A volume per atom of 16.8 Å³, to within 0.2 Å³, is sought among 11 crystals that contain tantalum. One candidate at a time is calculated with PET-OMAD-S in UPET. The mean atomic mass of each candidate is already known and is listed below.

| candidate | mean atomic mass (u) |
|---|---|
| Ta2AsP (Pc) | 116.9 |
| Ta3AlC (Pm-3m) | 116.4 |
| TaNbW2 (Pmmm) | 160.4 |
| TaB (rock salt) | 95.9 |
| Ta3W3B2P2 (Amm2) | 117.8 |
| TaC (P6_3/mmc) | 96.5 |
| TaAl2Ru (I4/mmm) | 84.0 |
| TaSi3SnC3 (P3m1) | 52.5 |
| Ta3Rh (Cu3Au type) | 161.4 |
| Ti3TaSi4 (Pm) | 54.6 |
| Ta3Nb3GaPt (R3) | 135.8 |

The choice is guided by earlier results for crystals that contain tantalum, in which the volume per atom is mostly larger where the mean atomic mass is higher.

A first calculation is made for Ta2AsP, giving 16.3 Å³.

Since the result is too low, a higher mean atomic mass is required. The candidate Ta3Nb3GaPt (135.8 u) gives 16.9 Å³.

The search is ended here, since this crystal is the one sought. It was found after two runs.